### Finding a specified band gap among crystals of three elements

Among 11 crystals of three elements, we seek one whose band gap equals 0.63 eV within 0.10 eV. The band gap is computed with PBE+D3(BJ) in Quantum ESPRESSO, for a single candidate per run. Before these calculations, all structures were relaxed with PBE.

We already know the mean atomic mass of all candidates, as listed here.

```
candidate          mean atomic mass (u)
Ga2SbAs (R3m)                      84.0
Li3NO4 (Pnma)                      12.4
La2CdS4 (spinel)                   74.1
La2InCu2 (P4/mbm)                 103.9
Cu3AuCl4 (I4/mmm)                  66.2
GeSnO4 (Pmn2_1)                    42.6
SnSiO4 (Cc)                        35.1
GaInN2 (P-4m2)                     53.1
CuBiTe2 (R3m)                     131.9
In2AsP (P2_1/m)                    83.9
Zn2CdSe3 (P3m1)                    80.0
```

Among crystals of three elements, a higher mean atomic mass mostly goes with a smaller band gap, as earlier results show. We use this to choose which candidate to calculate.

The first calculation, for La2InCu2, gives 0.00 eV. The result is below the target. We therefore choose a candidate with a lower mean atomic mass, namely In2AsP (83.9 u), and obtain 0.00 eV. We are below the target and go to a lower mean atomic mass: the calculation for La2CdS4, with a mean atomic mass of 74.1 u, yields 1.15 eV. From a linear estimate through the two most recent results, the target should lie at a mean atomic mass of about 78.5 u. The next candidate is Zn2CdSe3, with 80.0 u, and it gives 0.69 eV. The search is complete: this is the crystal we were after, found after four runs.